Picking a crystal from crystals that contain phosphorus by its mean nearest-neighbour distance

Target: a mean nearest-neighbour distance of 2.55 Å, with a tolerance of 0.01 Å. Candidates: 10 crystals that contain phosphorus. Each is calculated in turn with SCAN in VASP.

For each candidate, the mean atomic mass is known in advance:

<table>
<tr><th>candidate</th><th>mean atomic mass (u)</th></tr>
<tr><td>In2SbP (P-4m2)</td><td>95.59</td></tr>
<tr><td>InP (wurtzite)</td><td>72.90</td></tr>
<tr><td>TaCr2WP4 (Amm2)</td><td>74.08</td></tr>
<tr><td>Al3Ga2P5 (I-4m2)</td><td>37.53</td></tr>
<tr><td>SrPd2BiP (I4mm)</td><td>108.08</td></tr>
<tr><td>GaInSbP (P3m1)</td><td>84.32</td></tr>
<tr><td>K4ZnP2 (R-3m)</td><td>40.53</td></tr>
<tr><td>Ga2BP3 (P3m1)</td><td>40.53</td></tr>
<tr><td>AlTlAsP (R3m)</td><td>84.31</td></tr>
<tr><td>In4As3P (P-43m)</td><td>89.38</td></tr>
</table>

For crystals that contain phosphorus, earlier results show that the mean nearest-neighbour distance is mostly larger where the mean atomic mass is higher. We let this guide the search. For Al3Ga2P5, the first crystal calculated, the mean nearest-neighbour distance is 2.36 Å. Because the result is too low, InP is calculated next. Its mean atomic mass of 72.90 u is higher, and it yields 2.55 Å. That matches the target within the tolerance. This crystal is the one we were looking for.